The goal is a formation energy of -1.868 eV/atom, within 0.100 eV/atom, among 11 crystals that contain tin. Each candidate is calculated in turn, using MACE-MPA-0 in MACE.

Below, each candidate is listed with its volume per atom from earlier calculations.

```
candidate          volume per atom (Å³)
Be2GeSnBi4 (I-4)                  29.59
Ge7SnSe4S4 (Cmmm)                 22.16
Si3Ge4Sn (P-4m2)                  23.33
In5Sn (R32)                       27.44
BaZr2SnO6 (Cmcm)                  15.36
SnPb (R-3m)                       29.85
HfSnS4 (Cmmm)                     22.98
HfSnO4 (Pmma)                     20.88
NbSnPb2O6 (I4/m)                  14.00
SnO2 (P4_2/mnm)                   12.53
MgZnCdSnO4 (Pmmm)                 12.76
```

Guiding the search is a trend seen earlier in crystals that contain tin, whose members with a larger volume per atom mostly show a higher formation energy.

The first candidate is MgZnCdSnO4, with a formation energy of -1.414 eV/atom.

The value lies above the target. Next is SnO2, whose volume per atom of 12.53 Å³ is smaller, and it gives -1.825 eV/atom.

That matches the target of -1.868 eV/atom, and the search among crystals stops here.